In this example we had 13 crystals that contain aluminium and wanted to find one with a formation energy of -3.608 eV/atom, within 0.040 eV/atom. We calculated the formation energy with LDA in Quantum ESPRESSO, one candidate at a time.

Before starting, we collected the mean nearest-neighbour distance of every candidate from earlier calculations, as shown in the following table.

| candidate | structure | mean nearest-neighbour distance (Å) |
|---|---|---|
| YAlO3 | cubic perovskite | 1.97 |
| AlIn2Sb3 | I-4m2 | 2.72 |
| AlSb | NiAs type | 2.83 |
| LiAlPI | R3m | 2.39 |
| Al3SbAsP | P3m1 | 2.43 |
| AlGaSbP | P3m1 | 2.42 |
| Sc2AlIn3N6 | C2/m | 2.16 |
| Al2GaSbN2 | P3m1 | 2.04 |
| Al2Ga3P5 | Cm | 2.34 |
| TiTaAl4 | Amm2 | 2.68 |
| Al2CuAg | Heusler | 2.64 |
| AlRuMo2 | Heusler | 2.65 |
| AlCo2Mo | P4/mmm | 2.45 |

We used a trend seen in earlier results for crystals that contain aluminium: those with a larger mean nearest-neighbour distance mostly had a higher formation energy. This guided which candidate we picked.

The search started with AlGaSbP. The calculation gave -0.264 eV/atom.

We were above the target. Following the rule of thumb, we tried YAlO3, whose mean nearest-neighbour distance of 1.97 Å is smaller. The result was -3.634 eV/atom.

Its result fell within the tolerance of the target, and we ended the search after two runs.